Searching among crystals of space group Pmm2 that contain oxygen for a set value of density

This search covers 12 crystals of space group Pmm2 that contain oxygen. The target is a density of 6.692 g/cm³, within 0.100 g/cm³. SevenNet-0 calculations in SevenNet 0.13.0 are run for one candidate at a time.

The following table gives the mean atomic mass of all candidates. These values were available before the search.

| candidate | mean atomic mass (u) |
|---|---|
| Ba2ScTaO6 | 59.66 |
| HfPbBi2O6 | 89.96 |
| KTlSeO | 84.61 |
| MgZn2O3 | 33.84 |
| TiPbBi2O6 | 76.90 |
| KScHf2O6 | 53.70 |
| LiHf2AlO6 | 48.69 |
| BaZr2PbO6 | 62.30 |
| Sr2NbSbO6 | 48.59 |
| BaSrZrPbO6 | 61.94 |
| ZrPbBi2O6 | 81.24 |
| Ba2SrTi3O9 | 43.32 |

For crystals of space group Pmm2 that contain oxygen, earlier results link the mean atomic mass and the density. Where the mean atomic mass is higher, the density is mostly higher. This guides the selection.

1. First, Sr2NbSbO6 is calculated. The result is 4.851 g/cm³.
2. This is too low. A crystal with a higher mean atomic mass is next: TiPbBi2O6, with 76.90 u. It gives 7.283 g/cm³.
3. The target is lower than this result. A candidate with a lower mean atomic mass is therefore chosen. BaZr2PbO6, at 62.30 u, gives 6.732 g/cm³.

This crystal meets the requirement. The search ends after three runs.